**How the biaxial strain in the (001) plane sets the density of HfSi (Pnma)**

Our target is a density of 9.83 g/cm³ for HfSi (Pnma), within 0.01 g/cm³, and the setting to vary is the biaxial strain in the (001) plane. Each run is a SevenNet-0 calculation in SevenNet. The choice is limited, as the calculations can be carried out only at 0, +0.5, +1 and +1.5 %.

At +1.5 %, the starting point, the result is 9.79 g/cm³. So far the value is too low. Since stretching a crystal usually lowers its density, the next setting to try is +1 %, which gives 9.85 g/cm³. No available setting hits the target. The neighbouring settings +1 % and +1.5 % bracket 9.83 g/cm³, yet both miss it by more than the tolerance allows. The nearest result comes from +1 %, with 9.85 g/cm³. Interpolating linearly between them puts the target at roughly +1.17 %.